This search fixes the pressure for which Au8S (F-43m) reaches a lattice parameter a of 8.8298 Å, give or take 0.0070 Å. Calculations: r2SCAN, VASP. We can run the calculations only at 0, 2, 4 and 6 GPa.

We start at 2 GPa and get 8.8772 Å.

So far the value is too high, and pressure usually shortens the lattice parameters. This points to 4 GPa as the next setting. It gives 8.8287 Å.

This meets the target of 8.8298 Å, so no further runs are needed.